**Which biaxial strain in the (0001) plane gives TiSi2C3 (P3m1) the wanted density**

Target: a density of 3.453 g/cm³ ± 0.008 g/cm³ for TiSi2C3 (P3m1), by adjusting the biaxial strain in the (0001) plane. Calculations: PBEsol, GPAW 26.7.0. Runs are only possible at the settings -1.5, -0.75, 0, +0.75 and +1.5 %.

The search begins at -1.5 %, with a result of 3.540 g/cm³. The current result is too high, and stretching a crystal usually lowers its density. The search therefore moves to 0 % and obtains 3.457 g/cm³. This meets the target of 3.453 g/cm³ within tolerance, and the search ends after two runs in total.